We want to find, among 11 films that contain gallium, one with a minimum direct gap of 2.736 eV (within 0.080 eV). Each candidate is calculated in turn using PBEsol in VASP 6.6.1.

The mean nearest-neighbour distance values below come from earlier calculations, one for each candidate.

```
candidate	crystal structure	film	mean nearest-neighbour distance (Å)
GaSb(110)	zinc blende	17.3 Å	2.640
AlGaInSb3(100)	Imm2	8.9 Å	2.684
Ga5As2P3(100)	C2	13.1 Å	2.403
AlGa3InP5(11-20)	R3m	7.8 Å	2.351
GaIn2P3(010)	Imm2	12.1 Å	2.423
AlGa2As2P(010)	Imm2	4.0 Å	2.350
AgGaS2(110)	I-42d	4.0 Å	2.264
GaIn4As5(11-20)	R3m	8.5 Å	2.567
Al3GaO6(11-20)	R-3	9.7 Å	1.822
Al2GaIn2P5(010)	Cm	4.0 Å	2.336
GaInTeS(100)	Pmn2_1	8.2 Å	2.579
```

Earlier results show that, for films that contain gallium, those with a larger mean nearest-neighbour distance mostly have a smaller minimum direct gap. The choice of candidates follows this. Starting with Al3GaO6(11-20), the calculated minimum direct gap is 3.131 eV. That is too high, so the next candidate should have a larger mean nearest-neighbour distance: AgGaS2(110), with 2.264 Å. It gives 2.712 eV. So this is the one, and the search ends after two runs.